We search among 10 films with (110) faces for one with a maximum atomic spin moment of 0.603 μB. A difference of 0.070 μB is allowed. Each candidate is calculated in turn with PBE in Quantum ESPRESSO 7.5.

We already have the density of states near the Fermi level for all candidates from earlier calculations. They are listed below.

| candidate | crystal structure | film | DOS within 0.2 eV of the Fermi level (states/eV per atom) |
|---|---|---|---|
| Co2Pd(110) | I4/mmm | 7.5 Å | 1.10 |
| MnAl2Cu(110) | P4/mmm | 6.0 Å | 0.51 |
| Al5Fe2Ni7(110) | – | 14 Å, Fe at the surface | 0.65 |
| ZnFeNi2(110) | – | 8 Å, Fe at the surface | 0.69 |
| MnNi2Si(110) | – | 8 Å, Mn at the surface | 0.61 |
| Fe3Co2Ni(110) | P4/mmm | 8.1 Å | 0.71 |
| MnZn2Cu(110) | P4/mmm | 7.7 Å | 0.61 |
| MnNiSb(110) | half-Heusler | 4.2 Å | 0.68 |
| FeCo3(110) | P4/mmm | 7.1 Å | 1.23 |
| NiCu(110) | C2/m | 7.2 Å | 1.26 |

The density of states near the Fermi level helps us here. In earlier results for films with (110) faces, crystals with a higher density of states near the Fermi level mostly had a smaller maximum atomic spin moment. The first candidate is MnZn2Cu(110). Its maximum atomic spin moment comes out as 3.588 μB. Too high. We need a higher density of states near the Fermi level, so we take NiCu(110) (1.26 states/eV per atom). It gives 0.584 μB. It is within the tolerance, so the search ends with this crystal.